A search for a set lattice parameter a across crystals with the cubic perovskite structure

Among 14 crystals with the cubic perovskite structure, we look for one whose lattice parameter a equals 3.747 Å within 0.050 Å. VASP calculates the lattice parameter a at the LDA level for one candidate at a time. We have the mean atomic mass for all candidates in advance, as listed here.

| candidate | mean atomic mass (u) |
|---|---|
| NaTiSe3 | 61.55 |
| SrZrO3 | 45.37 |
| TiHgO3 | 59.29 |
| BaMoO3 | 56.26 |
| LaCoO3 | 49.17 |
| KZnF3 | 32.29 |
| KPbO3 | 58.86 |
| KGeO3 | 31.95 |
| SrHfO3 | 62.82 |
| SrIrTe3 | 132.53 |
| KTaO3 | 53.61 |
| BaFeO3 | 48.23 |
| NaFeO3 | 25.37 |
| SrAgO3 | 48.70 |

Earlier results for crystals with the cubic perovskite structure show that a higher mean atomic mass mostly goes with a larger lattice parameter a. This guides the choice of the next candidate. Starting with BaFeO3, we obtain 3.858 Å. Above target. Next comes SrZrO3, with a lower mean atomic mass (45.37 u), and the result is 4.099 Å. Against expectation, SrZrO3 shifts the result away from the target. We conclude that mean atomic mass alone does not control it and continue. To bring the value down, we pick a crystal with a lower mean atomic mass, NaFeO3 at 25.37 u. It gives 3.590 Å. A straight line through the last two results puts the target at a mean atomic mass of about 31.54 u. The closest remaining candidate is KGeO3, at 31.95 u, and it gives 3.777 Å. This crystal meets the target of 3.747 Å, so the search ends after four runs.